This search covers 10 crystals of four elements, and the aim is a maximum zone-centre phonon frequency without LO shift of 641.73 cm⁻¹ within 4.00 cm⁻¹. Candidates are calculated one by one with SevenNet-0 in SevenNet 0.13.0.

Each candidate's mean nearest-neighbour distance, known from earlier calculations, appears in the following table.

```
candidate   structure  mean nearest-neighbour distance (Å)
Sr3Hf2TaO9      P-3m1                                2.213
TaOsAs2O8         I-4                                1.949
Nb4BCO2         P-3m1                                2.240
Ba2NaRuO6       Fm-3m                                2.157
Si2SnCO8           C2                                1.563
BaHf2PbO6        Pmm2                                2.199
Ba3Al2SnO8         Cm                                2.055
MgGe2PbN4          Cm                                1.948
Al2Ga2SnO8       C2/m                                1.887
YTiCoNi        Pmc2_1                                2.562
```

Among crystals of four elements, a larger mean nearest-neighbour distance has mostly gone with a lower maximum zone-centre phonon frequency without LO shift in earlier results. The choice of candidates follows this trend. A first calculation, for YTiCoNi, yields a maximum zone-centre phonon frequency without LO shift of 235.83 cm⁻¹. The value lies below the target, so the search turns to a smaller mean nearest-neighbour distance and takes Ba2NaRuO6, at 2.157 Å. This gives 687.87 cm⁻¹. From a linear estimate through the last two results, the target lies near a mean nearest-neighbour distance of 2.198 Å. The closest remaining candidate is BaHf2PbO6, at 2.199 Å, which gives 699.64 cm⁻¹. This does not follow the rule of thumb: BaHf2PbO6 lies further from the target than before, so more than the mean nearest-neighbour distance is involved. The search continues. With the result too high, Nb4BCO2 is chosen for its larger mean nearest-neighbour distance of 2.240 Å. It yields 642.47 cm⁻¹. This crystal is the one the search was looking for, found after four runs.